We're searching for the share of Ga replaced by Al that gives Ga3In2SbAs4 (Cm) a lattice parameter c of 10.2679 Å, plus or minus 0.0030 Å, by running PBEsol in VASP at several settings. The set of possible runs is limited to 0, 33.3, 66.7 and 100 %.

So first we try 66.7 %. That gives 10.2745 Å. We're above the target, and from one run we can't see which way to go. The next run, at 33.3 %, gives 10.2601 Å. The search stops with no setting found. The two neighbours 33.3 % and 66.7 % bracket the target, 10.2679 Å, but both results are outside the tolerance. We report 66.7 % as the closest, at 10.2745 Å, and note that a straight line between the two results reaches the target at about 51 %.